In this example we had 12 crystals of space group R-3m that contain carbon and wanted to find one with a Young's modulus of 348 GPa, within 10 GPa. We calculated the Young's modulus with PET-MAD-S 1.6 in UPET 0.3.1, one candidate at a time.

The volume per atom of each candidate was already known from earlier calculations. We listed these values in the table below.

| candidate | volume per atom (Å³) |
|---|---|
| Ti2SiC | 13.04 |
| V2GaC | 11.87 |
| Zr5C2N3 | 12.52 |
| Ti2Ta3V2C7 | 10.23 |
| CaAs2C | 29.31 |
| LaYCF | 18.07 |
| Tl2CS | 19.28 |
| ZnCdC2N4 | 11.81 |
| SiC | 10.80 |
| Ga13C2 | 19.48 |
| Ti5C2N3 | 9.82 |
| Hf5C2N3 | 12.01 |

We used a trend seen in earlier results for crystals of space group R-3m that contain carbon: those with a larger volume per atom mostly had a lower Young's modulus. This guided which candidate we picked.

We started with Ti2Ta3V2C7. Its Young's modulus was 391 GPa. The result was above the target. We therefore picked V2GaC, with a larger volume per atom of 11.87 Å³, and got 252 GPa. We drew a straight line through the last two results. It reached the target at a volume per atom of about 10.74 Å³, so we took SiC, the closest remaining candidate at 10.80 Å³. It gave 343 GPa. The value lay within the tolerance, so this crystal was the one, and the search was complete after three runs.